Which share of Pd replaced by Ni gives Ti2TaPd3Ge3 (Amm2) a mean nearest-neighbour distance of 2.509 Å, to within 0.010 Å? This is determined by calculations with PBEsol in VASP 6.6.1. No settings other than 0, 33.3, 66.7 and 100 % can be run.

A first calculation at 100 % yields 2.446 Å.

Because the first run sat at the edge of the range and its value was too low, the search can only move in one direction. 66.7 % is next and yields 2.452 Å.

Still short of the target in the same direction, so the next run is at 33.3 %. It gives 2.481 Å.

From the last two runs, a linear estimate gives roughly 1 %. The closest setting that can be used is 0 %. It yields 2.539 Å.

Between the neighbouring settings 0 % and 33.3 % the result passes through 2.509 Å, yet neither is within tolerance. The nearer of the two is 33.3 %, giving 2.481 Å. The linear estimate for the target is about 17 %.